Finding the strain along [010] under uniaxial stress that gives Si4GeC5 (Cm) a chosen volume per atom

At what strain along [010] under uniaxial stress does the volume per atom of Si4GeC5 (Cm) reach 11.11 Å³, to within 0.02 Å³? We answer this with calculations using PBE in GPAW. We can carry out runs at -1.5, 0, +1.5 and +3 % and at no other settings.

At -1.5 %, the starting point, the result is 10.77 Å³. So far the value is too low. Physics gives a clear hint here: stretching a crystal usually gives it more volume. Following that hint, we move to +1.5 % and obtain 10.99 Å³. By a straight-line estimate from the two latest runs, we need about +3.1 %. The closest setting is +3 %, which gives 11.10 Å³. This result lies within the tolerance, which completes the search.